Which of 12 crystals of the WC type has a maximum zone-centre phonon frequency without LO shift of 187.2 cm⁻¹, within 8.0 cm⁻¹? To find out, the maximum zone-centre phonon frequency without LO shift is calculated with SevenNet-0 in SevenNet, one candidate at a time.

Earlier calculations already provide the volume per atom of each candidate, listed in the table below.

```
candidate  volume per atom (Å³)
HfSe                     19.593
NbN                      11.088
MoP                      14.600
NiMo                     13.391
RuW                      15.119
RhW                      15.289
HfS                      17.226
MoN                      10.261
CuIr                     13.563
WP                       14.698
HfTe                     23.419
CuRh                     13.385
```

For crystals of the WC type, previous calculations show that those with a larger volume per atom usually have a lower maximum zone-centre phonon frequency without LO shift, and the search makes use of this trend.

For HfTe, the first crystal tried, the result is 168.7 cm⁻¹.

The result falls short, which calls for a crystal with a smaller volume per atom. The choice falls on HfS, at 17.226 Å³, and the calculation gives 211.2 cm⁻¹.

On a linear estimate from the last two results, the target lies at a volume per atom near 20.723 Å³. HfSe, with 19.593 Å³, is the closest of the remaining crystals and gives 192.1 cm⁻¹.

This result is close enough to the target of 187.2 cm⁻¹, which makes this crystal the one sought.